# Selecting among crystals that contain selenium by their transverse speeds of sound

Which of 17 crystals that contain selenium reaches a transverse speed of sound of 2.65 km/s within 0.04 km/s? I address this with PBE calculations in VASP, one candidate after another. The mean atomic mass is already known for every candidate and is listed below.

| candidate | structure | mean atomic mass (u) |
|---|---|---|
| Mg3Sn2PbSe6 | C2/m | 82.6 |
| Mg3Se2S | Imm2 | 43.8 |
| ZnCdHgSe3 | P3m1 | 102.5 |
| ZnCd3Te3Se | R3m | 108.0 |
| Zn6Te4SeS | C222 | 84.5 |
| MgCd2Se2S | P-3m1 | 73.2 |
| MgZnSe2 | P4/mmm | 61.9 |
| MgSe | rock salt | 51.6 |
| Mg2ZnCdSe4 | P-42m | 67.8 |
| Mg2Se3C2O3 | C2 | 35.8 |
| ZnCd3Te2Se2 | Cm | 102.0 |
| MgZn3Se4 | Cm | 67.0 |
| Cd4SeS3 | Pm-3m | 78.1 |
| Cd4Se3S | Pm-3m | 89.8 |
| Zn2HgTe2Se | I-4m2 | 110.9 |
| Sn4PbSe5 | I4/mmm | 107.7 |
| CdHg3Se4 | P-43m | 128.8 |

Earlier results for crystals that contain selenium show that those with a higher mean atomic mass mostly have a lower transverse speed of sound. I use this trend to guide the choice of the next candidate.

For the first candidate, MgSe, the calculation gives 3.19 km/s.

The result exceeds the target. I therefore choose Mg3Sn2PbSe6, whose mean atomic mass is higher at 82.6 u, and obtain 2.26 km/s.

The last two results, joined by a straight line, place the target at a mean atomic mass of roughly 69.6 u. I take Mg2ZnCdSe4, whose mean atomic mass of 67.8 u is closest, and obtain 2.06 km/s.

With Mg2ZnCdSe4, the value moved away from the target. Evidently the mean atomic mass is not the only factor at play. Since the value is too low, the next candidate should have a lower mean atomic mass. I take MgZnSe2 (61.9 u), which yields 2.67 km/s.

The value agrees with 2.65 km/s within the tolerance, so this crystal is the answer to the search.